Finding the share of N replaced by C that gives HfN (rock salt) the wanted volume per atom

We looked for the share of N replaced by C at which the volume per atom of HfN (rock salt) comes to 11.83 Å³, give or take 0.05 Å³. All runs were done with PBE in CP2K. Keep in mind that results exist only at 0, 25, 50, 75 and 100 %.

We start at 100 %, which gives 12.48 Å³.

An extreme setting was tried first. The value there is too high. Only one direction is left open. Setting 75 % is run next. It yields 12.25 Å³.

Going by a straight line through the last two runs, the target should be at about 29 %. Running at the nearest setting, 25 %, gives 11.80 Å³.

This lands within the tolerance around the target of 11.83 Å³, so no further runs are needed.

To keep track, the runs above are listed again in the table, in the same order in which they were made.

| share replaced (%) | volume per atom (Å³) |
|---|---|
| 100 | 12.48 |
| 75 | 12.25 |
| 25 | 11.80 |